Using HSE06@PBE in GPAW, we calculate the band gap of Zn2Sn2AsP3 (C2) at several values of the biaxial strain in the (010) plane until it reaches 1.40 eV, within 0.01 eV. The crystal structures had been relaxed beforehand with a different method, PBEsol. Here the available settings are -1, 0, +1 and +2 %, and results exist for no others.

The first run, at +2 %, gives 1.16 eV.
We started at one end of the available settings, and the value there is too low. Only the settings on the opposite side can help, so the next run uses +1 % and yields 1.29 eV.
A straight line through the last two runs reaches the target at about +0.2 %. The nearest available setting is 0 %, which gives 1.38 eV.
We are closer but not yet there, so the next run goes further, to -1 %, and gives 1.40 eV.
This is within the tolerance, so the search ends here after four runs.